The Young's modulus of crystals of three elements: a search for a target value

Here we search among crystals. There are 11 crystals of three elements to choose from. We want a Young's modulus of 363.93 GPa (within 8.00 GPa). Each calculation uses UPET with PET-OMat-S and covers one candidate.

We already know the mean nearest-neighbour distance of every candidate from earlier calculations. Here they are.

```
candidate  structure  mean nearest-neighbour distance (Å)
Ge3SnTe4        R-3m                                 3.03
Ti3TaSi4        Pmmm                                 2.60
TaVNi6        P2_1/m                                 2.49
PtIr3Ge4          Pm                                 2.50
Al6SbAs5        P3m1                                 2.50
ZrTiN         Pmn2_1                                 2.16
Al3Cu3Ru4         Cm                                 2.55
K2PtCl6        Fm-3m                                 2.61
TiAl2Co         R-3m                                 2.57
AlGa2N3        P-3m1                                 2.09
TiIn6W          C2/m                                 2.98
```

Among crystals of three elements, a larger mean nearest-neighbour distance mostly goes with a lower Young's modulus. This guides our choice.

The first candidate is Ti3TaSi4. Its Young's modulus comes out at 140.31 GPa. To bring the value up, the next candidate has a smaller mean nearest-neighbour distance: AlGa2N3 (2.09 Å). The result is 358.62 GPa. This crystal is the one we were looking for.